The aim is to find the number of layers at which the band gap of GeSe (Pnma) reaches 0.916 eV, within 0.010 eV. This is determined from LDA calculations in VASP. Before the present calculations, each structure was relaxed with rev-vdW-DF2. The available settings are limited to 1, 2, 3 and 4 layers.

The search begins at 1 layer, which gives 1.056 eV. The first run used the setting at one end of the range. Its value was too high. Only settings on one side are left, so 2 layers is next. It gives 0.918 eV. This run is within the tolerance. No further settings are tried.